The goal was to find, among 11 crystals that contain indium, a crystal with a volume per atom of 10.8 Å³, give or take 0.7 Å³. Candidates were calculated one by one with PET-MAD-S 1.6 in UPET 0.3.1.

The table gives the mean atomic mass of each candidate, known in advance.

```
candidate	mean atomic mass (u)
AlInP2 (I-42d)	50.9
In2Cu (CdI2 type)	97.7
Ga2In2SbAs2P (Pm)	84.0
Zn4In2CuAgSe8 (Amm2)	80.9
In4SbAs2P (P-42m)	95.2
In2SbP (R3m)	95.6
Al2InSb2As (I-4m2)	81.2
In2O3 (Pbca)	55.5
In2TeS2 (I4_1md)	84.3
V2GaInO8 (P-1)	34.5
In2AuBi (F-43m)	158.9
```

For crystals that contain indium, earlier results suggested that a higher mean atomic mass usually meant a larger volume per atom, so the search followed that lead.

The first candidate was Ga2In2SbAs2P, with a volume per atom of 26.2 Å³.

That was too high, so the next candidate had a lower mean atomic mass: AlInP2, with 50.9 u. It gave 22.9 Å³.

The value was too high, pointing to a lower mean atomic mass. The next candidate, V2GaInO8 with 34.5 u, gave 10.5 Å³.

This was the crystal in question, since its value lay within the tolerance of the target.